This search goes through 8 crystals of space group P-6m2, calculating the formation energy of each in turn with PBEsol in the unnamed code, until one reaches −0.2304 eV/atom within 0.0400 eV/atom. The table below lists the mean atomic mass of each candidate, which is already known.

```
candidate  mean atomic mass (u)
Na3LiC2O6                  16.3
InAu2Sn                   156.9
Al2AsP                     40.0
VMoN2                      43.7
Ti3TaCN3                   47.3
NbMoN2                     54.2
WMoN2                      77.0
TaMoN2                     76.2
```

Among crystals of space group P-6m2, earlier results show that a higher mean atomic mass mostly goes with a higher formation energy, and the choice follows this.

Starting with WMoN2 gives −0.4099 eV/atom.

Below target, so the search moves to a higher mean atomic mass: InAu2Sn at 156.9 u gives −0.2284 eV/atom.

The search ends here, after two runs: this crystal meets the target, −0.2304 eV/atom.